Target for this search: a longitudinal speed of sound of 5.583 km/s, within 0.100 km/s, among 9 crystals of 5 elements. The candidates are calculated one by one with PBEsol in the unnamed plane-wave code.

The mean nearest-neighbour distance of each candidate is known from earlier calculations and is listed below.

```
candidate              mean nearest-neighbour distance (Å)
Y2Sc4AlGaN8 (Cmmm)                                   2.154
HfSiGeSnO8 (Imm2)                                    1.865
Al2GaInSbAs3 (Cm)                                    2.500
BaLiAgGeSe4 (I-4)                                    2.549
Ti2Al2NiCu2Pt (P-4m2)                                2.573
BaTa2Al2Pb3O12 (I4mm)                                2.092
Sr2CaGa3Ge3H3 (R3)                                   2.099
LaScAlGaO6 (R3)                                      1.981
BeCu2SiSeS3 (Cm)                                     2.178
```

For crystals of 5 elements, previous results indicate that the longitudinal speed of sound is mostly lower when the mean nearest-neighbour distance is larger. This is used to order the candidates.

The search began with BaLiAgGeSe4. Its longitudinal speed of sound came out as 3.411 km/s. As the value is too low, the search moved to a smaller mean nearest-neighbour distance, choosing Y2Sc4AlGaN8 (2.154 Å). The calculation gave 8.545 km/s. The value lies above the target. The next calculation was for Al2GaInSbAs3, which has a larger mean nearest-neighbour distance (2.500 Å), and the result was 4.692 km/s. Too low. Following the rule of thumb, BeCu2SiSeS3 was chosen next for its smaller mean nearest-neighbour distance of 2.178 Å, and it gave 5.939 km/s. The search ends here without a match. On the results so far and the rule that guided the search, the wanted crystal should have a mean nearest-neighbour distance between 2.178 Å and 2.500 Å, yet none of the untried candidates falls in that range. The closest result was that of BeCu2SiSeS3, at 5.939 km/s.